Step by step: reaching a chosen density in Zr3HfCN3 (Amm2) by changing the strain along [001] under uniaxial stress

Using PBEsol in the unnamed plane-wave code, we calculate the density of Zr3HfCN3 (Amm2) at several settings of the strain along [001] under uniaxial stress, looking for the one that gives 8.807 g/cm³ within 0.010 g/cm³. Runs are available at -3.6, -2.4, -1.2 and 0 % and at no other settings.

A first calculation at −1.2 % yields 8.878 g/cm³. A value that is too high can be corrected with some basic physics: stretching a crystal usually lowers its density. So we move to 0 %. This gives 8.805 g/cm³. This lies within the tolerance, so we are done. Interpolated between the runs, the setting for exactly 8.807 g/cm³ is about −0.03 %.